# Picking one of the single layers by its in-plane Young's modulus

The task: among 12 single layers, find one whose in-plane Young's modulus is 20.60 N/m, within 3.00 N/m. We run SevenNet-0 in SevenNet for one crystal at a time.

Earlier calculations give the mean nearest-neighbour distance of each candidate. Here they are.

| candidate | mean nearest-neighbour distance (Å) |
|---|---|
| YCl3 | 2.67 |
| VSe2 | 2.49 |
| GaCl3 | 2.39 |
| GaS | 2.36 |
| PtS2 | 2.41 |
| CrClO | 2.14 |
| PtTe2 | 2.71 |
| ZrPtSn2Te2Se4S2 | 2.59 |
| PtSe2 | 2.54 |
| BiOF | 2.44 |
| SnSeS | 2.64 |
| MgBr2 | 2.65 |

To choose, we use what earlier results show for single layers. Those with a larger mean nearest-neighbour distance mostly have a lower in-plane Young's modulus. We start with BiOF. The result is 84.07 N/m. That is too high. So next we pick a crystal with a larger mean nearest-neighbour distance: PtTe2, at 2.71 Å. It gives 4.40 N/m. A linear estimate through the last two points gives a mean nearest-neighbour distance of about 2.66 Å. Among the remaining crystals, YCl3 is nearest (2.67 Å). We get 12.25 N/m. A straight line through the last two results puts the target at a mean nearest-neighbour distance of about 2.63 Å. Of the crystals left, SnSeS comes nearest, at 2.64 Å. It gives 39.25 N/m. We are above the target. So we look for a larger mean nearest-neighbour distance. MgBr2, at 2.65 Å, gives 22.16 N/m. This is the crystal we were looking for.